# Matching a required elastic constant C12 within crystals of space group R-3m that contain bromine

There are 12 crystals of space group R-3m that contain bromine to choose from, and the goal is an elastic constant C12 of 8.0 GPa within 1.0 GPa. Candidates are calculated in turn with PET-MAD-S 1.6 in UPET. Earlier calculations give the volume per atom for every candidate, listed below.

```json
[
  {"candidate": "CuBiBr4", "volume per atom (Å³)": 28.56},
  {"candidate": "Cs2Rb2PBr", "volume per atom (Å³)": 49.05},
  {"candidate": "Li4AgBr5", "volume per atom (Å³)": 21.28},
  {"candidate": "Li4BrN", "volume per atom (Å³)": 13.74},
  {"candidate": "NaInBr4", "volume per atom (Å³)": 28.87},
  {"candidate": "Ga2SbBr", "volume per atom (Å³)": 25.51},
  {"candidate": "Cs3RbI2Br2", "volume per atom (Å³)": 51.39},
  {"candidate": "K4BrCl3", "volume per atom (Å³)": 32.26},
  {"candidate": "Sr2AsBr", "volume per atom (Å³)": 33.03},
  {"candidate": "Ag4AsBr", "volume per atom (Å³)": 22.41},
  {"candidate": "SrMgBr4", "volume per atom (Å³)": 29.83},
  {"candidate": "Tl2BrCl", "volume per atom (Å³)": 35.22}
]
```

The choice follows a trend seen in earlier results for crystals of space group R-3m that contain bromine: those with a larger volume per atom mostly have a lower elastic constant C12.

1. I started with NaInBr4 and got an elastic constant C12 of 41.2 GPa.
2. That is too high, so the next pick has a larger volume per atom: Cs3RbI2Br2, with 51.39 Å³. It gives 4.7 GPa.
3. Linearly, the last two results point to a volume per atom near 49.35 Å³. The next candidate is Cs2Rb2PBr, whose volume per atom of 49.05 Å³ is nearest, and it gives 8.5 GPa.

With this result inside the tolerance, the search is complete after three runs.